The biaxial strain in its plane is sought at which BiSbTe2Se (single layer) has an electron affinity of 4.357 eV, with a tolerance of 0.020 eV. Calculations with PBE in VASP decide the question. Calculations are available only at the following settings: -1, 0, +1 and +2 %.

The search begins at 0 %, where the value obtained is 4.506 eV.

Since the result lies above the target and one run fixes no direction, a further run is made at +1 %. It yields 4.647 eV.

A straight line through the two most recent runs puts the target at roughly -1.1 %. The next run uses -1 %, the closest possible setting, and yields 4.353 eV.

The result lies within the tolerance, so the search ends here.